Goal: find which of 9 films that contain aluminium comes to an electron affinity of 4.23 eV, within 0.04 eV. I ran PBEsol+D3(BJ) in VASP, one candidate after another. The crystal structures were relaxed with PBEsol before these calculations. For each candidate, the band gap from earlier calculations is as follows.

| candidate | crystal structure | film | band gap (eV) |
|---|---|---|---|
| AlGaAsN(11-20) | P3m1 | 10.6 Å | 0.30 |
| AlGa3In2As6(10-10) | P31m | 18.4 Å | 0.68 |
| AlGaInP3(11-20) | P3m1 | 9.9 Å | 0.97 |
| Al3InSb3As(11-20) | R3m | 8.7 Å | 0.49 |
| GaAlAs2(010) | Pmc2_1 | 6.9 Å | 1.31 |
| AlGaInAs3(10-10) | – | 7 Å, As at the surface | 0.88 |
| AlBN2(11-20) | P3m1 | 8.6 Å | 2.72 |
| AlN(10-10) | wurtzite | 5.4 Å | 2.54 |
| Al2Ga2In2Sb3As3(10-10) | – | 7 Å, Sb at the surface | 0.15 |

Among films that contain aluminium, a larger band gap has mostly gone with a smaller electron affinity in earlier results, so I let that guide which candidate to try.

First candidate: GaAlAs2(010), with 3.87 eV. Below the target, so I went to a smaller band gap. AlGa3In2As6(10-10) (0.68 eV) gives 4.19 eV. That is close enough to 4.23 eV, so the search ends with this crystal.